# Setting the maximum zone-centre phonon frequency without LO shift of CaAlSi (P-6m2) by varying the biaxial strain in the (0001) plane

We determine the biaxial strain in the (0001) plane at which CaAlSi (P-6m2) has a maximum zone-centre phonon frequency without LO shift of 400.46 cm⁻¹. The tolerance is 2.00 cm⁻¹. Calculations use MACE-MPA-0 as implemented in MACE 0.3.16. Calculations are available only at 0, +0.5, +1 and +1.5 %.

The first run, at 0 %, gives 434.58 cm⁻¹. A value that is too high results from the first, extreme setting. Only the settings on one side stay in play. +0.5 % follows and gives 422.92 cm⁻¹. A linear estimate places the target near +1.46 %. The closest available setting is +1.5 %. The run gives 400.25 cm⁻¹. With this result inside the tolerance, the search stops.